Target: a band gap of 3.28 eV, within 0.20 eV, among 11 crystals that contain lead. Candidates are calculated sequentially with HSE06@PBE in GPAW 26.7.0. Structural relaxation was carried out separately, using PBE, before the properties were calculated.

The table below gives the known mean atomic mass of every candidate.

```
candidate            mean atomic mass (u)
HfPbO2F2 (R3m)                       75.9
Pb4SeS3 (Pm-3m)                     125.5
ZrSnPb2O6 (Amm2)                     72.0
GePb2SeS2 (P3m1)                    105.0
SiGe2PbO8 (C2)                       42.4
SiGePb2C4 (P-42m)                    70.4
Ca2PbO4 (Pbam)                       50.2
SnPb4Te4Se (Imm2)                   153.7
Sr3PbF8 (Cmmm)                       51.8
ZnPb2S3 (P-3m1)                      96.0
Rb2SnPbCl6 (P4/mmm)                  71.0
```

In earlier results for crystals that contain lead, crystals whose mean atomic mass is higher mostly have a band gap that is smaller. This trend steers the search.

1. First, Ca2PbO4 is calculated, giving 2.57 eV.
2. The result lies below the target. We therefore move to a lower mean atomic mass and try SiGe2PbO8 (42.4 u), which gives 3.22 eV.

The value is close enough to 3.28 eV, so this is the crystal required.